# Setting the formation energy of HfPt2TeSe5 (Cm) through the share of Se replaced by S

We want to know at which share of Se replaced by S the formation energy of HfPt2TeSe5 (Cm) comes to −0.7527 eV/atom, give or take 0.0050 eV/atom. The calculations were done with r2SCAN+D3(BJ) in GPAW 26.7.0. Keep in mind that we can run it at 0, 40, 60, 80 and 100 %, and at no other setting.

The first setting tried was 80 %, and it gave −0.8037 eV/atom. This is below the target, but a single run doesn't show which way to move. A second run at 40 % gave −0.7505 eV/atom.

This result is close enough to −0.7527 eV/atom, so no further runs are needed. The search took two runs in total. An interpolation between the runs suggests that exactly −0.7527 eV/atom would be reached near 41.7 %.